At what pressure does the volume per atom of Ca2SbPO6 (Fm-3m) come to 11.587 Å³, within 0.040 Å³? To answer this, we carried out PBE calculations with VASP. Only the settings 0, 4, 8 and 12 GPa are accessible in these calculations.

The search begins at 4 GPa, with a result of 11.866 Å³. Our value is too high. We know that pressure lowers the volume per atom, so the next setting to try is 12 GPa, and it yields 11.373 Å³. A straight line through the last two runs reaches the target at about 8.5 GPa. The nearest available setting is 8 GPa, which gives 11.606 Å³. That result lies within the tolerance, so the search stops after three runs.